Calculations with r2SCAN in VASP tell us at which biaxial strain in the (0001) plane the density of Pb2TeS (R-3m) equals 7.711 g/cm³ within 0.020 g/cm³. Only the settings -1.5, 0, +1.5 and +3 % are available for a run, and the search stays within them.

The first run, at 0 %, gives 7.809 g/cm³. At this point the value is too high. The next run uses +3 %, because stretching a crystal usually lowers its density, and it gives 7.602 g/cm³. Drawing a straight line through the last two results, we expect the target at about +1.4 %. The closest setting we can use is +1.5 %, which yields 7.701 g/cm³. The search ends here, since the result matches 7.711 g/cm³ within the tolerance.